Reaching a target uniaxial stress in Al5As3P2 (I-4m2) by varying the strain along [100] under uniaxial stress

Goal: a uniaxial stress of -1.2 GPa for Al5As3P2 (I-4m2), within 0.2 GPa, by choosing the strain along [100] under uniaxial stress. Method: PBEsol, run in VASP. Only the settings -2, -1, +1 and +2 % are open to us.

The starting point is -2 %. There the value is -2.3 GPa.
So far the value is too low. We know that more stretching needs more tensile stress. The search therefore moves to -1 %. The result is -1.1 GPa.
This meets the target within the tolerance. The search took two runs.